This section follows a search for the biaxial strain in the (0001) plane that gives WSiC2 (P6_3mc) a density of 8.16 g/cm³, within 0.03 g/cm³, the density being calculated with PBE in the unnamed code. It should be kept in mind that the available settings are restricted to -1.5, 0, +1.5 and +3 %, and no calculation can be performed between or beyond them.

A first calculation at 0 % yields 8.32 g/cm³. It is known that stretching a crystal usually lowers its density. With the current value too high, this fixes the side on which the search must continue, and the run with +1.5 % returned 8.14 g/cm³. The value is within the tolerance, so the search stops at this point. The setting that gives exactly 8.16 g/cm³ lies, by interpolation between the runs, at about +1.33 %.